Which of 11 crystals that contain silicon reaches a transverse speed of sound of 4.0 km/s, within 0.1 km/s? We answer by computing candidates in turn with r2SCAN in VASP. The table gives the mean nearest-neighbour distance of the candidates, taken from earlier calculations.

```
candidate,structure,mean nearest-neighbour distance (Å)
Si3Sn,Fmm2,2.4181
SiO2,Pbcn,1.7647
Si3Ge,C2/m,2.3624
HfWSi,Pnma,2.5793
SiGe2,C2/m,2.3857
ZrSi,Pnma,2.6008
HfPdSi,half-Heusler,2.6113
Si3C,P-4m2,2.0611
SiGe,zinc blende,2.4048
Co3IrSi4,R3,2.3234
Si7C,P-43m,2.1301
```

Previous results on crystals that contain silicon indicate that the transverse speed of sound is mostly lower where the mean nearest-neighbour distance is larger. The search relies on this trend. The search begins with HfWSi. Its transverse speed of sound is 3.0 km/s. The value lies below the target, so we move to a smaller mean nearest-neighbour distance. SiGe has 2.4048 Å and gives 4.0 km/s. This crystal is therefore the one sought, and the search ends.